The aim is to find the strain along [0001] under uniaxial stress at which MgSiO3 (R-3) has a mean nearest-neighbour distance of 1.821 Å, to within 0.001 Å. Calculations use PBEsol in VASP. Runs are possible only at -2, -1, 0, +1 and +2 %.

The first run, at 0 %, gives 1.818 Å.

The last result is too low, and stretching a crystal usually moves its atoms apart. The next setting is +1 %. It yields 1.820 Å.

At +1 %, the result of 1.820 Å lies within tolerance of the target. The search ends here.